Calculations with MACE-MPA-0 in MACE 0.3.16 were run on 12 crystals of space group Pmn2_1, one at a time, to find one whose maximum zone-centre phonon frequency without LO shift reached 380.55 cm⁻¹ within 20.00 cm⁻¹.

The table below records the mean nearest-neighbour distance of the candidates, taken from earlier calculations.

| candidate | mean nearest-neighbour distance (Å) |
|---|---|
| PdPtSi2 | 2.441 |
| Mn2GeB | 2.134 |
| FeCoB2 | 1.954 |
| HfCo2MoSi2 | 2.394 |
| LaY2AlO6 | 1.999 |
| TaNbO4 | 1.992 |
| Pd2SiGe | 2.494 |
| InNi2Sb | 2.605 |
| PdPtGe2 | 2.513 |
| TaIr2MoSi2 | 2.453 |
| PdPtSn2 | 2.700 |
| Pt2SiGe | 2.475 |

Earlier results for crystals of space group Pmn2_1 showed that those with a larger mean nearest-neighbour distance mostly had a lower maximum zone-centre phonon frequency without LO shift. This guided the choice of candidates. The search began with Pd2SiGe. Result: 307.63 cm⁻¹. Result too low. Moved to a smaller mean nearest-neighbour distance with HfCo2MoSi2 (2.394 Å): 394.39 cm⁻¹. That matched the target of 380.55 cm⁻¹ within the tolerance, and the search among crystals stopped here.